The mean nearest-neighbour distance of Ni (hcp) is to be brought to 2.4123 Å (tolerance 0.0010 Å) by varying the thickness of a film with (0001) faces. Each run uses LDA in VASP. Available settings for the runs: 4, 8, 12.1 and 16.1 Å. No other values can be run.

The first calculation, at 8 Å, yields 2.4063 Å. With the value too low and only one run so far, the next run is at 12.1 Å. It gives 2.4095 Å. Still short of the target. Next run further on, at 16.1 Å: 2.4120 Å. The target was 2.4123 Å, and this result is within tolerance. Done.

For reference, the full sequence of runs is tabulated below.

```
thickness (Å)  mean nearest-neighbour distance (Å)
8                                           2.4063
12.1                                        2.4095
16.1                                        2.4120
```